**Reaching a set volume per atom in AlInSbAs (R3m) by changing the pressure**

Target: a volume per atom of 28.29 Å³ for AlInSbAs (R3m), with a tolerance of 0.05 Å³. We vary the pressure and calculate each case with PET-OMAD-S in UPET. The settings we can actually compute are 0, 0.5, 1 and 2 GPa, and no others.

Starting from 0 GPa, we obtain 28.58 Å³. The current value is too high, and pressure lowers the volume per atom. So the next run uses 1 GPa. The result is 28.06 Å³.

From the last two runs, a straight line gives about 0.56 GPa. Closest available is 0.5 GPa, which gives 28.31 Å³. That lands within the tolerance around the target 28.29 Å³, and we stop.